This section follows a search for the biaxial strain in the (001) plane that gives Zr2HfTiO8 (P2/m) a mean nearest-neighbour distance of 2.046 Å, within 0.001 Å, the mean nearest-neighbour distance being calculated with PET-OMat-S in UPET 0.3.1. It should be kept in mind that the available settings are restricted to -1, 0, +1 and +2 %, and no calculation can be performed between or beyond them.

We begin at 0 %, where the calculation gives 2.051 Å.

It is known that stretching a crystal usually moves its atoms apart. With the current value too high, this fixes the side on which the search must continue, and the run with -1 % returned 2.044 Å.

Although the results for -1 % and 0 %, which are neighbours among the available settings, bracket 2.046 Å, neither falls within the tolerance, and the search closes without success. The closer result belongs to -1 %, at 2.044 Å, and a linear interpolation places the target at roughly -0.7 %.